Calculations with LDA in SIESTA 5.4.2 are used, one candidate at a time, to find which of 10 films that contain tin reaches an ionisation energy of 4.68 eV, allowing 0.10 eV. Structural relaxation was done separately, with PBE, prior to the calculations reported here.

For each candidate the band gap is already known from earlier calculations, and these values are collected in the following table.

```
candidate       crystal structure             film  band gap (eV)
SiGe2Sn(110)                I-42d  6.3 Å, H-capped          1.190
ScAuSn(110)          half-Heusler            4.6 Å          0.470
Si3Sn(11-20)                 P3m1  8.1 Å, H-capped          1.456
Rb2SnF6(10-10)              P-3m1           16.1 Å          4.892
SiGeSn2(11-20)               P3m1  8.6 Å, H-capped          0.886
Ba2Sn(010)                   Pnma           11.4 Å          0.389
CaSnO3(001)                  Pnma            8.4 Å          1.133
SnSiO4(100)               P-42_1m            9.1 Å          1.618
ZnSnO3(11-20)                 R3c           10.7 Å          0.744
SnTe(110)               rock salt            9.0 Å          0.596
```

Earlier results for films that contain tin point to a tendency for the ionisation energy to be higher when the band gap is larger, and the search makes use of this. The first candidate is CaSnO3(001), with a calculated ionisation energy of 6.15 eV. As the result is too high, the search moves to a smaller band gap and takes Ba2Sn(010) (0.389 eV), which comes out at 1.55 eV. The last two results, taken on a straight line, point to a band gap of about 0.895 eV, so SiGeSn2(11-20) is chosen, whose band gap of 0.886 eV is closest among those left. It gives 4.63 eV. With this the result falls inside the tolerance, which identifies the crystal that was looked for.